# Tuning the density of states near the Fermi level of Zr5Te4 (I4/m) by share of Zr replaced by Ta

The search concerns Zr5Te4 (I4/m) and asks which share of Zr replaced by Ta brings its density of states near the Fermi level to 0.627 states/eV per atom, within 0.006 states/eV per atom. The answer is obtained from optB88-vdW calculations in CP2K 2026.2. Prior to these calculations, the structures had been relaxed with r2SCAN. Calculations are available only at 0, 4, 6.67 and 10 %.

A first calculation at 0 % yields 0.688 states/eV per atom.
A value that is too high at the very edge of the range leaves only one direction open. Accordingly, 4 % is tried next, with a result of 0.645 states/eV per atom.
The last two results, joined by a straight line, point to about 5.7 %. The nearest available setting is used, at 6.67 %, and gives 0.615 states/eV per atom.
The target of 0.627 states/eV per atom lies between the results for 4 % and 6.67 %, which are neighbouring settings, but neither result is within the tolerance. The closer of the two is 6.67 %, with 0.615 states/eV per atom. Linear interpolation between the two results reaches the target at about 5.6 %.

All runs are listed in the following table in the order of their execution.

```
share replaced (%)	DOS within 0.4 eV of the Fermi level (states/eV per atom)
0	0.688
4	0.645
6.67	0.615
```